This section asks one question. What strain along a shortest lattice vector under uniaxial stress gives PdPtSe2S2 (single layer) a band gap of 1.194 eV, within 0.004 eV? Runs with PW91 in SIESTA settle it. Only the settings 0, +0.5, +1 and +1.5 % are available for runs.

First, a run at 0 %. It gives 1.279 eV.

The search started from an extreme setting. That run gave a value that was too high. All remaining settings therefore lie on one side. The next choice was +0.5 %, which gave 1.251 eV.

A straight line through the last two runs reaches the target at about +1.52 %. The nearest available setting is +1.5 %. It gives 1.193 eV.

The run at +1.5 % gives 1.193 eV, close enough to 1.194 eV. In total, three runs were needed.